### Search over share of Zn replaced by Mg for a wanted band gap of Zn5HgSe2S4 (Cm)

What share of Zn replaced by Mg brings the band gap of Zn5HgSe2S4 (Cm) to 1.266 eV, within 0.040 eV? This was settled by calculations with PBE, using the unnamed code. Only 0, 20, 60, 80 and 100 % are available as settings for these runs.

At 80 %, the first run gave 1.486 eV. Too high a value was obtained, and one run does not show which way to go. A second run at 20 % gave 0.969 eV. A straight line through the last two runs reaches the target at about 54 %. The nearest available setting, 60 %, was run next and gave 1.269 eV. The target of 1.266 eV is met within the tolerance, so no further runs were needed.

The runs referred to above are summarised in the following table, in the order in which they were performed.

| share replaced (%) | band gap (eV) |
|---|---|
| 80 | 1.486 |
| 20 | 0.969 |
| 60 | 1.269 |